This section searches 12 films that contain arsenic for an electron affinity of 4.713 eV within 0.040 eV, calculating one candidate at a time with LDA in GPAW.

For each candidate, the table below gives the band gap obtained in previous calculations.

```
candidate         crystal structure    film  band gap (eV)
Al3As2P(100)                  I-4m2   3.9 Å            1.9
AlGa2In2As5(010)                 Cm   6.1 Å            0.2
In3As2P(100)                     C2  18.9 Å            0.5
Al2BiAs(11-20)                  R3m   8.4 Å            0.7
B2SbAs(11-20)                   R3m   7.0 Å            0.2
GaAl3As4(010)                    Cm   8.0 Å            1.6
GaIn2AsP2(010)                 Imm2   6.1 Å            0.4
GaAs(10-10)                wurtzite  10.3 Å            1.0
Al2InSb2As(100)               I-4m2   8.6 Å            0.6
GaInBiAs(11-20)                P3m1   6.5 Å            0.4
BeSnAs2(11-20)                  R3m   7.9 Å            0.3
Al3Sb2As(010)                  Imm2  12.7 Å            0.6
```

Within films that contain arsenic, those with a larger band gap have in earlier results mostly shown a smaller electron affinity. The next candidate is chosen with this in mind. The first candidate is AlGa2In2As5(010), whose electron affinity comes out as 5.022 eV. The result exceeds the target. The next candidate is therefore Al2BiAs(11-20), whose band gap is larger at 0.7 eV. Its result is 4.256 eV. Too low a result calls for a smaller band gap. The candidate BeSnAs2(11-20), at 0.3 eV, gives 4.804 eV. Being above the target, the result points to a crystal with a larger band gap. For GaIn2AsP2(010), with 0.4 eV, the calculation gives 4.687 eV. The crystal sought has thereby been found, after four runs in total.